We want the mean nearest-neighbour distance of OsTcO6 (P4/mmm) to come to 1.8746 Å, within 0.0020 Å, by changing the pressure. Calculations with RPBE in VASP show when it does. The choice is limited to 0, 4, 8 and 16 GPa, the only settings at which runs can be made.

We start at 8 GPa and get 1.8646 Å.

The value is too low. Since pressure usually brings the atoms closer together, the next setting to try is 4 GPa, which gives 1.8756 Å. The result is within the tolerance, so no more runs are needed. The search took two runs.